# Selection of a crystal from crystals that contain tungsten by its density of states near the Fermi level

Which of 9 crystals that contain tungsten has a density of states near the Fermi level of 0.553 states/eV per atom, within 0.020 states/eV per atom? This was determined by calculating the density of states near the Fermi level of one candidate at a time in FLEUR with PBE. All structures were relaxed with PBE+D3(BJ) before these calculations were carried out.

Values of mean atomic mass are known in advance for all candidates and are shown below.

```
candidate  structure  mean atomic mass (u)
WSnSe2S2       P-6m2                 87.44
TaWSeS3         P3m1                 89.99
WMoS2O2        P-6m2                 62.65
TaWSe2S2       P-6m2                 97.81
WAsI           P-6m2                128.55
ReWSe4         P-6m2                114.32
WMoP2Cl2       P-6m2                 68.77
NbWSe2S2       P-6m2                 83.13
TaWTe2S2       P-6m2                114.02
```

Since earlier results for crystals that contain tungsten show that a higher density of states near the Fermi level is mostly found together with a higher mean atomic mass, the candidates were chosen accordingly.

The search begins with WSnSe2S2. Its density of states near the Fermi level comes out as 0.295 states/eV per atom. This is too low, so a crystal with a higher mean atomic mass is taken next: ReWSe4, with a mean atomic mass of 114.32 u. It gives 0.554 states/eV per atom. With the target of 0.553 states/eV per atom matched within tolerance, the search ends at this crystal after two runs.